Using PET-MAD-S 1.6 calculations in UPET, one crystal at a time, we look among 8 crystals of space group Cmc2_1 that contain sulfur for a formation energy of -1.0483 eV/atom, within 0.0300 eV/atom.

From earlier calculations we have the volume per atom for each candidate. These values are shown below.

| candidate | volume per atom (Å³) |
|---|---|
| Ag2GeS3 | 22.36 |
| K2S3 | 27.24 |
| Na2S3 | 21.30 |
| Ag2SnSeS2 | 25.61 |
| Li2S3 | 18.95 |
| Cs2S3 | 34.80 |
| K2SeS2 | 28.11 |
| PdPt2S3 | 17.73 |

For crystals of space group Cmc2_1 that contain sulfur, earlier results indicate that volume per atom and formation energy mostly run against each other. A larger volume per atom tends to mean a smaller value of formation energy, and we let this steer the search.

First we calculate Na2S3 and obtain a formation energy of -0.8370 eV/atom. Since the result is too high, we choose K2S3, whose volume per atom of 27.24 Å³ is larger. The calculation gives -1.0043 eV/atom. The straight line through the two latest results meets the target at a volume per atom of about 28.80 Å³. Among the remaining crystals K2SeS2, with 28.11 Å³, is closest, and its result is -0.9922 eV/atom. The result for K2SeS2 moved away from the target, against the rule of thumb, so the volume per atom is not all that counts. We continue the search. Since the result is too high, we choose Cs2S3, whose volume per atom of 34.80 Å³ is larger. The calculation gives -1.0280 eV/atom. The result meets the condition, so this is the crystal sought, found after four runs.